Out of 12 crystals of three elements, one is sought whose longitudinal speed of sound equals 5.42 km/s within 0.09 km/s. The longitudinal speed of sound is computed candidate by candidate with MACE-MPA-0 in MACE 0.3.16. Previous calculations have determined the mean nearest-neighbour distance of all candidates. The table gives these results.

```
candidate            mean nearest-neighbour distance (Å)
ZrTiO4 (R-3m)                                       2.12
InAlN2 (P3m1)                                       1.96
MgZn2P2 (P-3m1)                                     2.51
HfTiS4 (P2_1/m)                                     2.50
YMgGe (Cmcm)                                        2.88
HfZnO3 (R-3c)                                       1.98
Hf3NbO8 (P4/mmm)                                    2.18
Ti2AlAs (Imm2)                                      2.59
Ti2ZnAg (P4/mmm)                                    2.80
MgCr4Te8 (R-3m)                                     2.74
Hf4Al3C6 (P6_3/mmc)                                 2.16
TaNbAs4 (Cm)                                        2.62
```

For crystals of three elements, the longitudinal speed of sound has mostly decreased as the mean nearest-neighbour distance increased in earlier results. The choice of the next candidate follows this pattern.

First, Ti2AlAs is examined. Its longitudinal speed of sound is 6.37 km/s. Too high a value calls for a larger mean nearest-neighbour distance. The candidate Ti2ZnAg, with 2.80 Å, is calculated next and gives 5.08 km/s. Drawing a straight line through the two latest results gives a mean nearest-neighbour distance of roughly 2.74 Å. Among those left, MgCr4Te8 lies nearest, at 2.74 Å. It yields 2.98 km/s. Contrary to the expected trend, MgCr4Te8 takes the value further from the target. This shows that the mean nearest-neighbour distance is not the only factor. The search continues. Since the result is too low, a candidate with a smaller mean nearest-neighbour distance is chosen. TaNbAs4 has a mean nearest-neighbour distance of 2.62 Å and gives 5.34 km/s. This crystal meets the target of 5.42 km/s within the tolerance. Four runs were needed in total.